## Finding the strain along [110] under uniaxial stress that gives Cu2HgGeS4 (I-42m) the wanted volume per atom

The aim is to locate the strain along [110] under uniaxial stress for which Cu2HgGeS4 (I-42m) has a volume per atom of 20.09 Å³, accurate to 0.01 Å³, and unnamed-code calculations at the HSE06 level serve this purpose. It should be kept in mind that the available settings are limited to -2.25, -1.5, -0.75 and 0 %.

At 0 %, the initial calculation yields 20.18 Å³. The result so far was too high, and since stretching a crystal usually gives it more volume, the next run used -0.75 %, which gave 20.13 Å³. A linear estimate based on the two latest runs gives roughly -1.35 %, and the calculation at the closest available setting, -1.5 %, returns 20.07 Å³. The search thus closed without success. Between the adjacent settings -1.5 % and -0.75 % the result passes through the target of 20.09 Å³, yet neither of them lies within the tolerance. The nearer is -1.5 %, which gives 20.07 Å³, and linear interpolation between the two results points to a setting of about -1.25 %.